### Screening crystals of space group R-3m that contain carbon by mean nearest-neighbour distance

Using PET-OMat-S in UPET 0.3.1, candidates among 11 crystals of space group R-3m that contain carbon are calculated one by one until one has a mean nearest-neighbour distance within 0.01 Å of 2.15 Å. For all candidates, the mean atomic mass is given below:

```json
[
  {"candidate": "Sc2CN", "mean atomic mass (u)": 28.98},
  {"candidate": "LiMoC2", "mean atomic mass (u)": 31.73},
  {"candidate": "Nb5CN4", "mean atomic mass (u)": 53.26},
  {"candidate": "TaNbCN", "mean atomic mass (u)": 74.97},
  {"candidate": "CaP2C", "mean atomic mass (u)": 28.51},
  {"candidate": "Hf7CN6", "mean atomic mass (u)": 96.11},
  {"candidate": "TiAlC2", "mean atomic mass (u)": 24.72},
  {"candidate": "HfNbC2", "mean atomic mass (u)": 73.85},
  {"candidate": "ZrWC2", "mean atomic mass (u)": 74.77},
  {"candidate": "Zr5Si2C3", "mean atomic mass (u)": 54.83},
  {"candidate": "CoNiC4", "mean atomic mass (u)": 27.61}
]
```

For crystals of space group R-3m that contain carbon, earlier results suggest that a higher mean atomic mass mostly comes with a larger mean nearest-neighbour distance. The candidates are picked with this in mind.

First comes Nb5CN4. Its mean nearest-neighbour distance is 2.21 Å. Above the target: a lower mean atomic mass is needed, and Sc2CN, at 28.98 u, gives 2.29 Å. The rule of thumb fails for Sc2CN, whose result moved away from the target. Since mean atomic mass does not settle it alone, the search goes on. Since the value is too high, the search moves to a lower mean atomic mass. The choice is TiAlC2 (24.72 u), which gives 2.15 Å. Since this result meets the target within the tolerance, this crystal is the answer.